Among 12 nitrogen-doped crystals that contain oxygen, the one sought has a maximum gap near the Fermi level of 0.60 eV, allowing 0.10 eV. Its maximum gap near the Fermi level is obtained candidate by candidate with PBE in VASP.

Below, the change in volume per atom of each candidate is given as found in earlier calculations.

| candidate | crystal structure | defect | change in volume (%) |
|---|---|---|---|
| ZrHf2TiO8 | P-42m | N-doped, cell of 24 atoms | 0.68 |
| MgO | I4/mmm | N-doped, −1.2% biaxial strain in the (001) plane, cell of 32 atoms | 0.67 |
| MgZn2O3 | Cm | N-doped, cell of 36 atoms | 0.20 |
| LaYNb2O8 | C2 | N-doped, cell of 24 atoms | -0.10 |
| Ba2ZnMoO6 | Fm-3m | N-doped, cell of 40 atoms | 0.50 |
| TeO2 | P4_32_12 | N-doped, cell of 24 atoms | 0.19 |
| La2Hf2O7 | Fd-3m | N-doped, cell of 44 atoms | 0.27 |
| PbTiO3 | Cmm2 | N-doped, +1% biaxial strain in the (110) plane, cell of 30 atoms | -0.16 |
| Ag4SO | P-43m | N-doped, cell of 24 atoms | -0.83 |
| ZrHf3O8 | Pmm2 | N-doped, cell of 24 atoms | 0.73 |
| Sr2HfTiO6 | I4/m | N-doped, cell of 30 atoms | 0.68 |
| ZnO | wurtzite | N-doped, cell of 36 atoms | -0.06 |

Among nitrogen-doped crystals that contain oxygen, a larger change in volume per atom has mostly gone with a larger maximum gap near the Fermi level in earlier results, and the search uses this to choose.

For N-doped TeO2, the first candidate, the calculation gives 2.01 eV. With the result too high, N-doped PbTiO3 is chosen for its smaller change in volume per atom of -0.16 %. It returns 1.34 eV. Too high a value calls for a smaller change in volume per atom. The candidate N-doped Ag4SO, with -0.83 %, is calculated next and gives 0.67 eV. This crystal matches the target of 0.60 eV and is the one that was looked for. The search ends after three runs.